In this exercise, the basal-plane lattice thermal conductivity at 300 K of 8 crystals of space group P-6m2 is calculated one candidate at a time, using PET-MAD-S 1.6 in UPET 0.3.1, until one comes within 1 W/(m K) of 6 W/(m K). The table below lists the mean atomic mass of each candidate, which is already known.

\begin{tabular}{lr}
\hline
candidate & mean atomic mass (u) \\
\hline
KZnSb & 75.41 \\
KZnP & 45.15 \\
BaLiAs & 73.06 \\
MgZnO2 & 30.42 \\
BaLiBi & 117.75 \\
Sc3AlN4 & 27.23 \\
SiGe & 50.36 \\
BaLiP & 58.41 \\
\hline
\end{tabular}

Among crystals of space group P-6m2, a higher mean atomic mass has mostly gone with a lower basal-plane lattice thermal conductivity at 300 K in earlier results. This helps us decide which candidate to try. First, BaLiBi is calculated, giving a basal-plane lattice thermal conductivity at 300 K of 4 W/(m K). This is too low, so the next candidate should have a lower mean atomic mass: KZnSb, with 75.41 u. It gives 6 W/(m K). This crystal meets the requirement, so no further candidates need to be checked.